Which of 12 crystals that contain silicon has a formation energy of -0.494 eV/atom, within 0.040 eV/atom? We calculate the formation energy with PBE in CP2K 2026.2, one candidate at a time. From earlier calculations, we already know the volume per atom of each candidate. The table below lists these values.

```
candidate     structure  volume per atom (Å³)
Si4GeSn2PbC4         Cm                 17.92
Si9Pb               R3m                 22.19
Si10GeC              Cm                 18.75
Si4GeSn3             Pm                 26.64
ZrSiO4           I4_1/a                 10.13
VMo2Si5Ge          I4mm                 13.69
YRe2SiC            Cmcm                 15.60
ZrTiSi4            Amm2                 15.61
TiNiSi2          Pmn2_1                 13.09
Zr2SiC             R-3m                 16.30
Ni3PtSi2Sn2          Pm                 15.67
CoSi2          fluorite                 12.82
```

When choosing among crystals that contain silicon, it helps that a larger volume per atom has mostly gone with a higher formation energy in earlier results for such crystals. We let this guide the search.

1. Our first calculation is for Si4GeSn3, with a result of 0.149 eV/atom.
2. The result is above the target. We therefore move to a smaller volume per atom and try Si9Pb (22.19 Å³), which gives 0.161 eV/atom.
3. Here the rule of thumb did not hold, since Si9Pb moved the result away from the target. The volume per atom is only part of the picture, and the search continues. We are too high, which points to a crystal with a smaller volume per atom. With 18.75 Å³, Si10GeC fits, and it gives 0.161 eV/atom.
4. Too high. The next candidate should have a smaller volume per atom, so we pick YRe2SiC, with 15.60 Å³, and get -0.474 eV/atom.

This is the crystal we were looking for.